Among 12 crystals that contain titanium, which one comes to a mean nearest-neighbour distance of 2.2141 Å, within 0.0500 Å? To find out, rSCAN calculations are run in VASP 6.6.1, one crystal at a time.

Each candidate's mean atomic mass is known beforehand:

```
candidate     structure  mean atomic mass (u)
TiTaC2             R-3m                  63.2
HfTiC2             R-3m                  62.6
TiNiRuW           F-43m                  97.9
HfTiPb2O6           R3m                  73.7
Ti3Nb2N5           R-3m                  39.9
TiTa               Cmmm                 114.4
ZrTiSn2O6          P4mm                  47.3
TiRuTe     half-Heusler                  92.2
TiSiO4              I-4                  23.3
TiSO5              Pnma                  22.8
TiNb          CsCl type                  70.4
SrTiO3           P4/mbm                  36.7
```

Earlier results for crystals that contain titanium show that those with a higher mean atomic mass mostly have a larger mean nearest-neighbour distance. This guides the choice of the next candidate.

The search begins with TiNiRuW, whose mean nearest-neighbour distance is 2.6265 Å.

That is above the target, so the next candidate has a lower mean atomic mass: TiNb, at 70.4 u. It gives 2.8245 Å.

The calculation for TiNb moved away from the target. The mean atomic mass does not decide everything, and the search continues from here. Since the value lies above the target, we take TiSiO4, whose mean atomic mass is lower at 23.3 u. Its result is 1.6471 Å.

Through the last two results a straight line suggests a mean atomic mass near 46.0 u. ZrTiSn2O6, at 47.3 u, is the nearest of the remaining candidates and gives 1.9934 Å.

A straight line through the last two results puts the target at a mean atomic mass of about 62.6 u. Of the crystals left, HfTiC2 comes nearest, at 62.6 u, and gives 2.2252 Å.

That matches the target 2.2141 Å within the tolerance, and the search ends after five runs.